The biaxial strain in the (0001) plane that brings the strain normal to the plane of K2NaCl3 (P-3m1) to 1.95 % ± 0.20 % is sought, using PBE in CP2K. Only the following settings are available for runs: -2.4, -1.2, +1.2 and +2.4 %.

Starting at +2.4 % gives −2.08 %. The value is too low. Since a crystal that is stretched in a plane usually gets thinner across it, the next run uses −1.2 %, which gives 1.01 %. A linear estimate from the last two runs puts the target at about −2.3 %. The run at −2.4 %, the closest setting, gives 2.02 %. The target is met within the tolerance, which ends the search.